**The pressure needed for a chosen volume per atom in GaN (wurtzite)**

Target: a volume per atom of 11.320 Å³ for GaN (wurtzite), with a tolerance of 0.020 Å³. We vary the pressure and calculate each case with SCAN in VASP. Only 0, 1.5, 3, 4.5 and 6 GPa are possible settings for a run here.

We start at 0 GPa and get 11.396 Å³. The value so far is too high. Since pressure lowers the volume per atom, the next setting to try is 3 GPa, and it gives 11.240 Å³.

Drawing a line through the last two points puts the target near 1.5 GPa. We take 1.5 GPa, the closest option, and get 11.322 Å³. This is close enough to 11.320 Å³, within the tolerance. The search ends after three runs.